At which biaxial strain in the (001) plane does the strain normal to the plane of MgZn2O3 (I-4m2) come to 1.600 %, within 0.400 %? This was answered with PBEsol calculations in VASP. Runs were possible only at -2.4, -1.2, +1.2 and +2.4 %.

At -2.4 %, the first run gave 3.628 %. The value so far was too high. Since a crystal that is stretched in a plane usually gets thinner across it, the next run used +1.2 %, which gave -1.950 %.

A straight line through the last two runs reached the target at about -1.1 %. The nearest available setting, -1.2 %, gave 1.855 %. The result fell inside the tolerance, so no further runs were made. The search took three runs.

Below is the full sequence of runs, given in the order they were performed.

```
strain (%)  normal strain (%)
-2.4                    3.628
1.2                    -1.950
-1.2                    1.855
```